**Locating a crystal of specified Young's modulus among crystals of space group Pm**

Candidates are drawn from 10 crystals of space group Pm, and for each in turn the Young's modulus is calculated with MACE-MPA-0 in MACE 0.3.16. The aim is a value of 164.6 GPa, within 8.0 GPa. The following table gives, for each candidate, the volume per atom as found in earlier calculations.

| candidate | volume per atom (Å³) |
|---|---|
| Mn3Co4WP4 | 11.4 |
| Ni2PtRuGe4 | 15.0 |
| ZrHfTiVO8 | 19.2 |
| Ba2SrCa3Hg4 | 36.0 |
| AlGa6InAs8 | 24.4 |
| Co2PdPtSiGe3 | 14.5 |
| GaB2AsN4 | 9.2 |
| Zr2HfMoC2N2 | 12.3 |
| Ta2NbCN2 | 11.7 |
| ZnCd2NiSe4 | 25.5 |

In earlier results for crystals of space group Pm, those with a larger volume per atom have mostly shown a lower Young's modulus. The search makes use of this.

The first candidate is AlGa6InAs8, with a Young's modulus of 75.6 GPa. With the result below the target, Co2PdPtSiGe3 follows, having a volume per atom of 14.5 Å³, which is smaller. Its result is 160.8 GPa. That result is within the tolerance, and this crystal is therefore the one sought.